Which of 10 crystals of space group P4/nmm has a lattice thermal conductivity at 300 K of 2.4 W/(m K), within 0.1 W/(m K)? To answer this, we run PET-OMat-S calculations in UPET, one candidate at a time.

The table below lists the known mean atomic mass of each candidate.

| candidate | mean atomic mass (u) |
|---|---|
| NaZnP | 40 |
| RbLiSe | 57 |
| CaClF | 32 |
| KLiS | 26 |
| LiBeP | 16 |
| KLiTe | 58 |
| KNaTe | 63 |
| KLiSe | 42 |
| NaMgP | 26 |
| NaMgAs | 41 |

Earlier results show a trend for crystals of space group P4/nmm. When their mean atomic mass is higher, their lattice thermal conductivity at 300 K is mostly lower, so I let this guide the choice.

The first candidate is NaMgAs, and its lattice thermal conductivity at 300 K is 1.9 W/(m K).

The value falls short of the target. We therefore try NaZnP, which has a lower mean atomic mass of 40 u, and obtain 2.4 W/(m K).

The result falls within the tolerance, so this is the crystal the search is after.